Find the pressure for which the entropy at 298 K of SrCl2 (fluorite) equals 37.42 J/(K·mol of atoms), within 0.08 J/(K·mol of atoms). The calculations use PET-OMAD-S and run in UPET. Only the following settings can be computed: 0, 0.5, 1 and 1.5 GPa.

The first setting is 1.5 GPa. The value there is 36.99 J/(K·mol of atoms). Step 2. The value from the first run is too low. That run used an end setting, so all remaining settings lie on one side of it. We take 1 GPa next. The result is 37.44 J/(K·mol of atoms). The target of 37.42 J/(K·mol of atoms) is reached within the tolerance. The search ends after two runs. Between the runs, interpolation puts the exact value of 37.42 J/(K·mol of atoms) at about 1.022 GPa.